The band gap of Ta2O5 (Pmm2) should reach 2.13 eV, within 0.01 eV. The strain along [010] under uniaxial stress needed for this is found by PBEsol calculations in VASP. Only the settings -3.6, -2.4, -1.2 and 0 % are accessible to the calculations.

The run at 0 % comes first and gives 1.98 eV. With the value of the first run too low at the extreme setting, the search can proceed in one direction only. It continues with -2.4 %, giving 2.08 eV.

A linear estimate from the last two runs gives about -3.6 %. The closest setting available is -3.6 %, which yields 2.14 eV. With the target of 2.13 eV met within tolerance, no further run is needed. The search took three runs.